### Biaxial strain in the (0001) plane needed for a chosen volume per atom in GdCu5 (P6/mmm)

The aim here is to find the biaxial strain in the (0001) plane at which GdCu5 (P6/mmm) has a volume per atom of 14.77 Å³, to within 0.02 Å³. The runs were done with PBEsol in VASP 6.6.1. Calculations are available only at the following settings: -1, 0, +1 and +2 %.

The first run, at +1 %, gives 14.60 Å³. The value so far is too low. Since stretching a crystal usually gives it more volume, the next setting to try is +2 %, which gives 14.76 Å³. That meets the target within the tolerance, which ends the search after two runs.